A search among crystals that contain cobalt for a chosen longitudinal speed of sound

The question was which of 13 crystals that contain cobalt had a longitudinal speed of sound of 7.39 km/s, within 0.10 km/s. The longitudinal speed of sound was calculated for one candidate at a time with MACE-MPA-0 in MACE 0.3.16.

The mean nearest-neighbour distance of each candidate was already known from earlier calculations and is listed below.

| candidate | structure | mean nearest-neighbour distance (Å) |
|---|---|---|
| NbCo4W | F-43m | 2.49 |
| ZrHfCo4Si2Ge2 | Amm2 | 2.37 |
| Al5Co | P4/mmm | 2.64 |
| CoAgSn8 | C222 | 2.72 |
| Co2Rh | CdI2 type | 2.51 |
| FeCo3Ni3Pt | P4mm | 2.52 |
| Al3CoAg | P3m1 | 2.48 |
| TiCo4W | R-3m | 2.46 |
| Ti2Co3Ag | R-3m | 2.55 |
| Co2CuTe4 | spinel | 2.56 |
| MnCoPd | P3m1 | 2.51 |
| FeCoB | Ima2 | 2.12 |
| Co3PtTe4 | P2/m | 2.64 |

Among crystals that contain cobalt, earlier results had shown that a larger mean nearest-neighbour distance was mostly accompanied by a lower longitudinal speed of sound. I used this to choose the next candidate.

1. Starting with NbCo4W, the longitudinal speed of sound was found to be 5.55 km/s.
2. The result was too low. A candidate with a smaller mean nearest-neighbour distance was therefore chosen, ZrHfCo4Si2Ge2 at 2.37 Å, and it gave 5.78 km/s.
3. Since the result was too low, the next candidate was chosen with a smaller mean nearest-neighbour distance. This was FeCoB (2.12 Å), which gave 7.46 km/s.

The search therefore ended with this crystal, which came within the tolerance of the target.